**Which of the crystals that contain molybdenum comes closest to a target formation energy**

The question is which of 14 crystals that contain molybdenum has a formation energy of -0.62 eV/atom, within 0.04 eV/atom. The formation energy is calculated with PBEsol in the unnamed code, one candidate at a time.

Based on earlier calculations, the candidates have the following mean nearest-neighbour distance:

| candidate | mean nearest-neighbour distance (Å) |
|---|---|
| W3Mo5 (Im-3m) | 2.72 |
| Ta2VMo3 (P4/mmm) | 2.71 |
| NbWMo2 (F-43m) | 2.74 |
| LiTa2Mo (Heusler) | 2.74 |
| Co3Mo3Si2Ge2 (Pm) | 2.31 |
| Ni3MoSi2Ge2 (Pm) | 2.35 |
| TiMoSi4 (F222) | 2.50 |
| TiMoN (R3m) | 2.07 |
| Ti2Mo5 (C2/m) | 2.68 |
| Ba2TiMoO6 (Fm-3m) | 2.16 |
| TiMoGe2 (P4mm) | 2.66 |
| TaMo3 (Cmmm) | 2.70 |
| CoNi2PtMo4 (P4/mmm) | 2.61 |
| NbCo4Mo (C2/m) | 2.49 |

For crystals that contain molybdenum, earlier results suggest that a larger mean nearest-neighbour distance usually comes with a higher formation energy, so the choice follows that trend. For Ti2Mo5, the first candidate, the calculation gives -0.12 eV/atom. To bring the value down, TiMoSi4 is next, as its mean nearest-neighbour distance is smaller (2.50 Å). The result is -0.62 eV/atom. This crystal matches -0.62 eV/atom within tolerance, which ends the search.